The task was to find the biaxial strain in its plane that brought the band gap of In2TeSe (single layer) to 1.71 eV, within 0.01 eV. Each run was an r2SCAN calculation done in VASP 6.6.1. We could only run calculations at -1, 0, +1 and +2 %, so we limited the search to these settings.

We started at -1 % and got 1.76 eV.

We had started at one end of the range, and the result there was already too high. Because no setting lay further out on that side, the search could only continue in the other direction. The next run used +1 % and returned 1.66 eV.

Using a linear estimate from the last two runs, we expected the target at about 0.0 %. The run at 0 %, the nearest available setting, gave 1.71 eV.

This met the target of 1.71 eV within the tolerance, so we stopped.